At what strain along [0001] under uniaxial stress does the volume per atom of Na2TaNbO6 (R-3) reach 12.141 Å³, to within 0.009 Å³? Calculations with PBE in Quantum ESPRESSO answer the question. The calculations can only be run at a fixed set of settings, however: -3, -2, -1 and 0 %.

The first run, at 0 %, gives 12.196 Å³.

So far the value is too high. Since stretching a crystal usually gives it more volume, the next setting to try is −1 %, which gives 12.136 Å³.

That is within the tolerance, so the search stops here.